One at a time, candidates from 11 crystals of space group Fdd2 are calculated with PET-OMat-S in UPET 0.3.1, until one shows a minimum optical phonon frequency of 67.03 cm⁻¹ within 2.00 cm⁻¹.

The table below lists the bulk modulus of every candidate, taken from earlier calculations.

| candidate | bulk modulus (GPa) |
|---|---|
| TiAlAs | 109 |
| Ca2AlPd2 | 56 |
| Nb3AsP2 | 176 |
| Sr3As2 | 28 |
| WSiGe | 186 |
| CoCuSb4 | 80 |
| CrCoSb4 | 68 |
| MoSiGe | 170 |
| FeCoSb4 | 93 |
| Eu2AlPd2 | 58 |
| TiGaSb | 90 |

Earlier results for crystals of space group Fdd2 show that those with a higher bulk modulus mostly have a higher minimum optical phonon frequency. This guides the choice of the next candidate. Starting with CoCuSb4, the minimum optical phonon frequency comes out at 56.64 cm⁻¹. That is too low, so a crystal with a higher bulk modulus comes next: FeCoSb4, whose bulk modulus is 93 GPa. It gives 67.33 cm⁻¹. This crystal is the one that was looked for, so the search ends after two runs.